# Finding the biaxial strain in the (100) plane that gives SiGeN2O (P2_1) a chosen strain normal to the plane

This search looks for the biaxial strain in the (100) plane that gives SiGeN2O (P2_1) a strain normal to the plane of -0.9 %, to within 0.1 %. Each run is an LDA calculation in Quantum ESPRESSO 7.5. Calculations are available only at -2, -1, +1 and +2 %.

The first run, at +1 %, gives -0.5 %.

So far the value was too high. The search moved to +2 % because a crystal that is stretched in a plane usually gets thinner across it. This run gave -1.1 %. No available setting met the tolerance. The target of -0.9 % lies between the results for +1 % and +2 %, but neither is close enough. The closer result came from +2 %, with -1.1 %. A straight line between the two results reaches -0.9 % at about +1.7 %.